The volume per atom of In2Ni3PBr (R3m) is to be brought to 16.734 Å³, within 0.040 Å³, by adjusting the biaxial strain in the (0001) plane. All runs use PBEsol in GPAW. Results can be obtained at -2, -1, 0, +1 and +2 %. Intermediate or additional settings are not available.

The run at 0 % returns 16.305 Å³. At this stage the result is too low. It is known that stretching a crystal usually gives it more volume. The search therefore moves to +1 %, where the value is 16.514 Å³. The straight line through the previous two results meets the target at about +2.1 %. Taking the nearest available setting, +2 %, the value obtained is 16.727 Å³. With this result inside the tolerance, the search stops.

The complete record of runs, in the order in which they were made, is as follows.

| strain (%) | volume per atom (Å³) |
|---|---|
| 0 | 16.305 |
| 1 | 16.514 |
| 2 | 16.727 |